Among 12 crystals of space group C2/m, we look for a formation energy of -0.69 eV/atom, give or take 0.07 eV/atom. The candidates are calculated one after another using r2SCAN in the unnamed plane-wave code.

For every candidate, the mean atomic mass is already known and listed here.

```
candidate     mean atomic mass (u)
Ca3Zr2HfN6                   47.10
AlBP2                        24.93
Ge4Sn                        81.85
VW2Si6                       65.24
AlGaHgSe2                    91.05
ZrTa2CrW2                   145.47
Y2AlN3                       41.14
Ni3Sn4                       92.99
HfTa2NbC4                    85.17
Cd3Se2S                      87.87
W7Mo                        172.85
YSc8AlGa2N12                 32.63
```

Earlier results for crystals of space group C2/m show that those with a higher mean atomic mass mostly have a higher formation energy. We use this to guide the choice. We start with W7Mo, whose formation energy comes out as 0.00 eV/atom. Too high. We move to ZrTa2CrW2, whose mean atomic mass is lower at 145.47 u, and get 0.21 eV/atom. The result for ZrTa2CrW2 moved away from the target, against the rule of thumb, so the mean atomic mass is not all that counts. The search goes on. Since the result is above the target, we pick a crystal with a lower mean atomic mass, namely HfTa2NbC4 (85.17 u). It gives -0.85 eV/atom. A straight line through the last two results puts the target at a mean atomic mass of about 94.27 u. Of the crystals left, Ni3Sn4 comes nearest, at 92.99 u, and gives -0.17 eV/atom. We need to come down, so we try a lower mean atomic mass: Cd3Se2S at 87.87 u, which gives -0.68 eV/atom. This is close enough, so the search ends with this crystal after five runs.